Which of these 11 films with (11-20) faces that contain phosphorus has an ionisation energy of 5.730 eV, to within 0.040 eV? We find out by calculating candidates one after another with PBE in VASP. We did not relax the structures in this step. That had already been done with PBEsol. We already have the band gap of every candidate from earlier calculations. The table sums it up.

\begin{tabular}{lrrr}
\hline
candidate & crystal structure & film & band gap (eV) \\
\hline
Cd2PI(11-20) & R3m & 4.3 Å & 2.3 \\
In2PN(11-20) & R3m & 7.6 Å & 0.6 \\
MgZnPI(11-20) & P3m1 & 8.5 Å & 1.6 \\
Al3AsP2(11-20) & P3m1 & 9.8 Å & 0.9 \\
AlInP2(11-20) & R3m & 4.0 Å & 2.0 \\
AlInAsP(11-20) & R3m & 16.3 Å & 0.9 \\
Al2GaInP4(11-20) & R3m & 9.8 Å & 1.0 \\
ScAl2P3(11-20) & P-6m2 & 3.6 Å & 0.5 \\
Cd4BiPCl2(11-20) & – & 9 Å, Bi at the surface & 0.7 \\
Li4PCl(11-20) & R-3m & 8.4 Å & 1.4 \\
ZnSiP2(11-20) & R3m & 7.6 Å & 0.5 \\
\hline
\end{tabular}

Within films with (11-20) faces that contain phosphorus, the ionisation energy is mostly higher when the band gap is larger, based on earlier results. We lean on that here.

1. For the first candidate, AlInAsP(11-20), the ionisation energy is 4.977 eV.
2. Too low. Next is AlInP2(11-20), whose band gap is larger at 2.0 eV, and it gives 5.713 eV.

This is the crystal we were looking for, so the search stops after two runs.